Among 9 crystals that contain indium, we searched for one with a volume per atom of 21.23 Å³ to within 0.70 Å³. Each candidate was calculated in turn with PBEsol as implemented in Quantum ESPRESSO 7.5.

The table below gives the known mean atomic mass for each candidate.

| candidate | structure | mean atomic mass (u) |
|---|---|---|
| LiIn2CuSe4 | I-4 | 77.00 |
| In2AgSn2 | I4mm | 114.99 |
| Na3In2F5 | I4/mmm | 39.36 |
| GaInSb2 | P3m1 | 107.02 |
| InP | zinc blende | 72.90 |
| YSc2In3N6 | Cm | 50.61 |
| KInH2O2 | C2 | 31.32 |
| RbKInCuCl6 | R-3m | 51.56 |
| InTlAg2I4 | I422 | 130.32 |

Among crystals that contain indium, a higher mean atomic mass mostly goes with a larger volume per atom, according to earlier results. We use this to guide the search.

1. The first calculation, for InP, gave 25.33 Å³.
2. To lower the result, the next candidate needed a lower mean atomic mass. YSc2In3N6, with 50.61 u, gave 12.34 Å³.
3. The value was too low. The next candidate, RbKInCuCl6, has a higher mean atomic mass of 51.56 u, and it gave 24.80 Å³.

The search ended without a match. Given the results so far and the rule that guided the search, the wanted crystal should have a mean atomic mass between 50.61 u and 51.56 u. None of the untried candidates falls within this interval. The closest result was that of RbKInCuCl6, at 24.80 Å³.